The pressure at which Cd3SnTe2S2 (P4/mmm) reaches a set volume per atom

The target is a volume per atom of 25.260 Å³ for Cd3SnTe2S2 (P4/mmm), with a tolerance of 0.040 Å³. The setting varied is the pressure. Each run uses r2SCAN in the unnamed code. Calculations are available only at 0, 0.5, 1 and 2 GPa.

The first run is at 0 GPa. It gives 25.477 Å³.
A result that is too high calls for a change of setting. The change is chosen because pressure lowers the volume per atom. 0.5 GPa is taken next. It yields 25.252 Å³.
The result matches the target of 25.260 Å³ within the tolerance. No further run is needed.
Interpolation between the runs puts exactly 25.260 Å³ at about 0.482 GPa.